**Finding the pressure at which ScInN2 (P3m1) reaches a target density**

Here the pressure is varied until the density of ScInN2 (P3m1) comes to 5.46 g/cm³, allowing 0.02 g/cm³ either way. Each run is a PBEsol calculation in VASP 6.6.1. Of all the settings one might want, only 0, 3, 6, 9 and 12 GPa can actually be computed.

The first run, at 0 GPa, gives 5.27 g/cm³. Here it helps to recall that pressure raises the density. The value is currently too low, so the next run uses 6 GPa and gives 5.50 g/cm³.

With the target between the values at 0 GPa and 6 GPa, the next setting is 3 GPa. The result is 5.39 g/cm³. The search ends without a match. Settings 3 GPa and 6 GPa are neighbours, and their results bracket 5.46 g/cm³, yet both fall outside the tolerance. Of the two, 6 GPa comes closest at 5.50 g/cm³. Interpolating linearly between them puts the target at roughly 4.9 GPa.